To establish the biaxial strain in the (10-10) plane that gives AlN (wurtzite) an in-plane stress of 3.7 GPa (tolerance 0.4 GPa), a series of PBE calculations was performed with VASP. Runs are available at -1, -0.5, +0.5 and +1 % and at no other settings.

The search started at -0.5 %, where the value obtained was -2.0 GPa. The value obtained so far was too low. Since more stretching needs more tensile stress, the next run used +1 %, which gave 3.9 GPa. The result is within the tolerance, and no further runs were needed. In total the search took two runs. An interpolation between the runs indicates that 3.7 GPa itself would be obtained at roughly +0.949 %.